The aim here is to find the share of Se replaced by Te at which the lattice parameter c of Bi2Sb2Se3S3 (Cm) reaches 19.12 Å, within 0.03 Å. Calculations with PBE+D3(BJ) in VASP provide the answer. Runs are available at 0, 33.3, 50, 83.3 and 100 % and at no other settings.

The search begins at 0 %, where the result is 18.71 Å. Since the opening run was already at an extreme setting and fell short, the search could only move in one direction from there. It turned next to 33.3 %, which yields 18.93 Å. On a linear estimate, the target lies at about 62 %. The nearest setting that can be used is 50 %, and it gives 19.13 Å. This result is close enough to the target of 19.12 Å, and the search stops.